The search covers 8 films that contain oxygen. Its aim is a minimum direct gap of 1.2 eV, within 0.1 eV. Each step is one calculation with PBE in VASP.

Earlier calculations provide the mean nearest-neighbour distance for all candidates. The table gives them.

```json
[
  {"candidate": "Mg5ZnO6(10-10)", "crystal structure": "P31m", "film": "14.9 Å", "mean nearest-neighbour distance (Å)": 1.963},
  {"candidate": "ScGaO3(100)", "crystal structure": "C2/m", "film": "12.7 Å", "mean nearest-neighbour distance (Å)": 1.905},
  {"candidate": "Mg3ZnO4(110)", "crystal structure": "P4/mmm", "film": "8.5 Å", "mean nearest-neighbour distance (Å)": 2.116},
  {"candidate": "BiSbO4(010)", "crystal structure": "Cmmm", "film": "11.2 Å", "mean nearest-neighbour distance (Å)": 2.082},
  {"candidate": "MgTiO3(100)", "crystal structure": "C2/m", "film": "6.3 Å", "mean nearest-neighbour distance (Å)": 1.876},
  {"candidate": "TaBiO4(110)", "crystal structure": "I4_1/amd", "film": "8.0 Å", "mean nearest-neighbour distance (Å)": 1.949},
  {"candidate": "Zr2WO6(010)", "crystal structure": "–", "film": "8 Å, W at the surface", "mean nearest-neighbour distance (Å)": 1.974},
  {"candidate": "TaNO(010)", "crystal structure": "P2_1/c", "film": "5.1 Å", "mean nearest-neighbour distance (Å)": 1.933}
]
```

This search draws on earlier results for films that contain oxygen. In those, the minimum direct gap was mostly smaller when the mean nearest-neighbour distance was larger. The next candidate is chosen accordingly.

1. First, Zr2WO6(010) is calculated. It gives 1.5 eV.
2. This is above the target. The next candidate should have a larger mean nearest-neighbour distance. The choice is BiSbO4(010) (2.082 Å), which gives 1.2 eV.

This crystal is the one that was looked for.